Exercise: at which share of Cl replaced by Br does the longitudinal speed of sound of CuCl (zinc blende) reach 3.58 km/s, within 0.03 km/s? Calculations with PBEsol in VASP answer this. Runs are possible only at 0, 25, 50, 75 and 100 %.

At 75 %, the first run gives 3.70 km/s. The value is above the target, but one point gives no direction. A second run at 25 % gives 4.00 km/s. Drawing a straight line through the last two points puts the target near 95 %. We run the nearest setting, 100 %, and get 3.60 km/s. Close enough to 3.58 km/s, within the tolerance. Done.